**Finding the share of Zr replaced by Hf at which ZrAl3 (I4/mmm) reaches a target lattice parameter a**

At which share of Zr replaced by Hf does the lattice parameter a of ZrAl3 (I4/mmm) come to 5.656 Å, within 0.002 Å? This was determined from r2SCAN calculations in VASP. Within this study, runs can be made at 0, 25, 50, 75 and 100 % and at no other setting.

Starting from 75 %, we obtain 5.629 Å. Being too low, the result alone does not indicate the way to go, so we tried 25 % next and obtained 5.647 Å. The linear estimate from the last two runs is about 0 %. Choosing the nearest setting, 0 %, gives 5.656 Å. Since this result is within the tolerance, no further runs were needed. In total, the search took three runs.